Searching among crystals of three elements for a target band gap

The question in this section is which of 12 crystals of three elements has a band gap of 1.060 eV, to within 0.200 eV. The band gap was calculated one candidate at a time with PBE in SIESTA 5.4.2.

The table below lists the mean nearest-neighbour distance of each candidate, taken from earlier calculations.

```
candidate  structure  mean nearest-neighbour distance (Å)
Ta2V3Mo3        Pmm2                               2.6612
NbVO4             Pc                               1.9445
Li2MgSn       P4/mmm                               2.9514
NaLi3H4        Pm-3m                               2.1455
YAl3F12        Im-3m                               1.8388
TiCrO3           R-3                               1.9905
K2SeO          P-6m2                               2.5679
Si2GeP4       P2_1/m                               2.2906
NaVO3           C2/c                               1.8333
GeSn3O8         Immm                               2.0088
AgBiO2          R-3m                               2.1772
Mg2SiO4       spinel                               1.8063
```

Among crystals of three elements, previous results show that the band gap is mostly smaller where the mean nearest-neighbour distance is larger, so the choice was guided by the mean nearest-neighbour distance.

First, Si2GeP4 was calculated, and the result is 0.000 eV. The value is below the target, so the next candidate has a smaller mean nearest-neighbour distance. This is AgBiO2 (2.1772 Å), which gives 0.922 eV. This is within the tolerance, so this crystal is the one that was being looked for.